We want to find, among 9 crystals that contain oxygen, one whose bulk modulus is 189.01 GPa to within 5.00 GPa. Each candidate is calculated in turn with MACE-MPA-0 in MACE.

Earlier calculations give the formation energy for every candidate, as listed in the following table.

```
candidate	structure	formation energy (eV/atom)
Ba2GaOsO6	Fm-3m	-2.10
ScAlO3	P4/mbm	-3.20
Y2TaNbO8	C2	-3.35
K2TiO3	Immm	-2.15
Ti2GeSnO8	Cmm2	-2.45
SnPbBi2Cl2O4	Amm2	-1.43
SrSiGePbO6	Pmmm	-2.14
LiScPb2O6	P-31m	-1.73
LuTiSO6	P312	-2.36
```

Since earlier results for crystals that contain oxygen show that a higher formation energy mostly goes with a lower bulk modulus, this trend serves as a guide in the search.

1. We begin with SnPbBi2Cl2O4, which gives 48.68 GPa.
2. The value lies below the target, so the next candidate should have a lower formation energy. We choose ScAlO3 (-3.20 eV/atom) and obtain 204.30 GPa.
3. The value lies above the target, so the next candidate should have a higher formation energy. We choose Ti2GeSnO8 (-2.45 eV/atom) and obtain 189.65 GPa.

This is the crystal we wanted, and the search ended after three runs.